# Screening crystals that contain sulfur for minimum direct gap

We seek, among 10 crystals that contain sulfur, a crystal whose minimum direct gap is 2.438 eV to within 0.100 eV. Each candidate is calculated in turn using LMBJ in VASP 6.6.1. The crystal structures were relaxed beforehand with r2SCAN. Each candidate's mean atomic mass, known in advance, is given below.

| candidate | structure | mean atomic mass (u) |
|---|---|---|
| Li2GaInS4 | I-42m | 40.83 |
| GaInAg2S4 | I-42m | 66.07 |
| SnS | Cmcm | 75.38 |
| LiTaCu2S4 | P-42m | 55.40 |
| ZnBeS2 | Pmc2_1 | 34.63 |
| GaInAu2S4 | I-42m | 88.34 |
| B2CS | I-42d | 16.42 |
| GaInCu2S4 | I-42m | 54.98 |
| ZnCd3S4 | P3m1 | 66.36 |
| AgHgSI | Pmma | 116.86 |

For crystals that contain sulfur, earlier results indicate that the minimum direct gap is mostly smaller where the mean atomic mass is higher. The choice of candidates follows this trend.

A first calculation, for GaInCu2S4, yields a minimum direct gap of 0.917 eV. The result is below target, so a lower mean atomic mass is called for. B2CS has 16.42 u and comes out at 2.388 eV. The condition is satisfied, and the search is complete after two runs.